Minimum direct gap of Cs2S3 (Cmc2_1) versus biaxial strain in the (010) plane: search for a target value

Runs with PBEsol in GPAW determine at which biaxial strain in the (010) plane the minimum direct gap of Cs2S3 (Cmc2_1) comes to 1.39 eV, within 0.01 eV. The available settings are limited to -2, -1, 0, +1 and +2 %.

A first run at 0 % gives 1.35 eV. Too low, and the direction is not yet known. A probe at -1 % gives 1.37 eV.

A linear estimate from the last two runs gives about -2.0 %. The closest setting available is -2 %, which yields 1.40 eV. With 1.40 eV at -2 %, the search ends after three runs.

The runs described above are collected below in the order performed.

| strain (%) | minimum direct gap (eV) |
|---|---|
| 0 | 1.35 |
| -1 | 1.37 |
| -2 | 1.40 |